**W (bcc): pressure required for a given lattice parameter a**

The pressure is sought at which W (bcc) has a lattice parameter a of 3.182 Å (tolerance 0.001 Å). Runs are done with PBE in GPAW. The available settings are limited to 0, 3, 6 and 9 GPa, and no runs are possible in between.

Starting at 3 GPa, the result is 3.172 Å. Status: the value is too low. It is known that pressure usually shortens the lattice parameters. Setting 0 GPa lies on the side this indicates, and its result is 3.183 Å. That meets the target of 3.182 Å within the set tolerance, so no further runs are needed. An interpolation between the runs places exactly 3.182 Å at about 0.27 GPa.